The aim of this part was to find the biaxial strain in the (100) plane at which the density of YC2 (I4/mmm) reached 4.516 g/cm³, within 0.009 g/cm³. To answer this, calculations were run with PBE in GPAW 26.7.0. Calculations could be done only for the settings 0, +1, +2 and +3 %, and no values between or beyond these were available.

At +1 %, the first calculation gave 4.451 g/cm³.
At this point the value was too low. From physics, stretching a crystal usually lowers its density. Following this, 0 % was run next and gave 4.514 g/cm³.
This result was close enough to the target of 4.516 g/cm³, and the search was stopped after two runs.